The question is which of 9 crystals of three elements has an effective hole mass of 0.34 mₑ within 0.07 mₑ. To answer it, we calculate the effective hole mass with GLLB-SC in GPAW 26.7.0, taking the candidates one by one. The crystal structures used here had been relaxed beforehand with PBE. Each candidate's minimum direct gap is already available from earlier calculations, and the table below sets these values out.

| candidate | structure | minimum direct gap (eV) |
|---|---|---|
| GaAlP2 | Pmc2_1 | 2.576 |
| Ga3InN4 | Cm | 1.749 |
| ZrSi5C6 | P3m1 | 1.562 |
| LiNbO3 | R-3 | 6.509 |
| AlIn2P3 | P3m1 | 2.100 |
| YAl5N6 | P3m1 | 4.673 |
| AlIn2P3 | I-4m2 | 2.205 |
| Ge3SnO8 | Cmmm | 2.596 |
| Si3GeO8 | P2/m | 5.946 |

For crystals of three elements, earlier results suggest that the minimum direct gap and the effective hole mass tend to rise together: a larger minimum direct gap mostly comes with a larger effective hole mass. This helps us choose among the candidates.

1. We start with AlIn2P3 (P3m1), whose effective hole mass comes out as 0.25 mₑ.
2. To raise the result, a candidate with a larger minimum direct gap is selected: AlIn2P3 (I-4m2) (2.205 eV), giving 0.25 mₑ.
3. Since the value is too low, the search turns to a larger minimum direct gap, choosing GaAlP2 (2.576 eV). It gives 0.39 mₑ.

With 0.39 mₑ, GaAlP2 meets the target of 0.34 mₑ, after three runs in all.